Finding the biaxial strain in the (001) plane that gives TaSiGe (I4mm) the wanted density

At which biaxial strain in the (001) plane does the density of TaSiGe (I4mm) reach 10.11 g/cm³, within 0.02 g/cm³? To answer this I ran calculations with PBE in VASP 6.6.1. Please keep in mind that the runs are restricted to -0.75, 0, +0.75 and +1.5 %.

The first run, at 0 %, gave 9.99 g/cm³. It is known that stretching a crystal usually lowers its density. As the value was too low, the next run used −0.75 %, and the result was 10.10 g/cm³. As this is within the tolerance, no further runs were needed. The search took two runs in total.